Locating a crystal with a set ionisation energy among films that contain gallium

Sought: one of 8 films that contain gallium with an ionisation energy of 6.0 eV, within 0.1 eV. Candidates are calculated one at a time with rSCAN in VASP. The crystal structures had been relaxed with r2SCAN before these calculations. Earlier calculations give the band gap for each candidate, as follows.

| candidate | crystal structure | film | band gap (eV) |
|---|---|---|---|
| Al2GaInSb4(010) | Cm | 11.0 Å | 0.8 |
| Al2Ga3Sb4As(100) | Imm2 | 8.6 Å | 0.7 |
| Al2GaSb2As(010) | Imm2 | 12.7 Å | 0.7 |
| GaAlN2(11-20) | P3m1 | 7.9 Å | 2.5 |
| Ga2O3(0001) | R-3c | 4.5 Å | 2.8 |
| Ga5As3P2(100) | Imm2 | 7.9 Å | 1.4 |
| GaB2N3(100) | Imm2 | 8.2 Å | 2.5 |
| GaInP2(11-20) | R3m | 10.0 Å | 1.3 |

For films that contain gallium, earlier results link a larger band gap to a higher ionisation energy in most cases. The choice follows this rule. Al2GaInSb4(010) is calculated first and gives 5.0 eV. The result lies below the target, so GaAlN2(11-20) is tried next, as its band gap is larger (2.5 eV). It gives 5.9 eV. This meets the target within the tolerance, so the search ends here with this crystal.